A survey of crystals that contain aluminium for a prescribed Young's modulus

To find a crystal with a Young's modulus of 101.75 GPa, within 10.00 GPa, among 11 crystals that contain aluminium, the candidates are calculated successively with r2SCAN+D3(BJ) in the unnamed plane-wave code. The mean nearest-neighbour distance of each candidate is known from earlier calculations and is listed below.

| candidate | structure | mean nearest-neighbour distance (Å) |
|---|---|---|
| Al3Ga2InP6 | P31m | 2.369 |
| Sc2AlN3 | Immm | 2.121 |
| AlInCu2O4 | P-3m1 | 1.891 |
| Sc2AlInN4 | Cm | 2.152 |
| GaAlN2 | R-3m | 2.044 |
| Sc4AlGaN6 | C2/m | 2.133 |
| AlGaInN3 | Cc | 1.937 |
| AlInSbAs | P3m1 | 2.551 |
| Al3Ga2InAs6 | P31m | 2.457 |
| Al3Ga2InN6 | P31m | 1.916 |
| AlInAsP | P3m1 | 2.467 |

In earlier results for crystals that contain aluminium, the mean nearest-neighbour distance and the Young's modulus mostly move in opposite directions, those with a larger mean nearest-neighbour distance having a lower Young's modulus. This serves as a guide to the choice.

The first calculation, for GaAlN2, gives a Young's modulus of 473.82 GPa. Being too high, this value points to a crystal with a larger mean nearest-neighbour distance. AlInSbAs, with 2.551 Å, is calculated next and gives 76.78 GPa. The last two results, joined by a straight line, point to a mean nearest-neighbour distance of about 2.519 Å. This is best matched among the remaining candidates by AlInAsP (2.467 Å), for which the value is 96.29 GPa. The result matches the target of 101.75 GPa, so this crystal is the one sought.